The question here is at which biaxial strain in the (001) plane the density of states near the Fermi level of Zr2ZnAl2Ni (C2/m) reaches 0.730 states/eV per atom, within 0.005 states/eV per atom, and we answer it with PBE calculations in CP2K. We're limited here, because the only settings available for a run are -3, -2, -1 and 0 %.

Beginning at -3 %, the result is 0.639 states/eV per atom. An extreme setting was tried first, and its value is too low. The search therefore moves to the remaining side, starting with -2 %, which yields 0.669 states/eV per atom. Following a straight line through the last two results lands us near 0.0 %. Running at the closest setting, 0 %, we get 0.733 states/eV per atom. That is within the tolerance of the target, so the search stops here.